The search described below seeks the biaxial strain in its plane at which TiMnCl6 (single layer) has a maximum atomic spin moment of 4.30 μB, within 0.01 μB, with every run done with PBE in SIESTA. The calculations start from structures that had already been relaxed with PBEsol. Runs are available at -2.4, -1.2, 0, +1.2 and +2.4 % and at no other settings, which means the setting in question can only be one of these.

At 0 %, the first value obtained is 4.34 μB. As the result is too high and the direction of change is not yet known, the next run is placed at -1.2 %, which yields 4.32 μB. Drawing a straight line through the two most recent points puts the target at roughly -2.4 %, and the run at -2.4 %, the nearest available setting, yields 4.30 μB. This satisfies the tolerance, and the search is complete.